Finding the biaxial strain in the (001) plane that gives SnO (P4/nmm) a chosen mean nearest-neighbour distance

Our task is to find the biaxial strain in the (001) plane for which the mean nearest-neighbour distance of SnO (P4/nmm) comes to 2.2583 Å, allowing a deviation of 0.0020 Å. The calculations are done with rVV10 in the unnamed plane-wave code. Only a fixed set of settings is available for the runs, namely -2, -1, 0, +1 and +2 %.

Our first calculation is at 0 %. The result is 2.2671 Å. The result so far is too high. Since stretching a crystal usually moves its atoms apart, the next setting should lie on the side that corrects this, so we ran -1 %, which gave 2.2573 Å. This result meets the target within the tolerance, so we stopped the search at this point.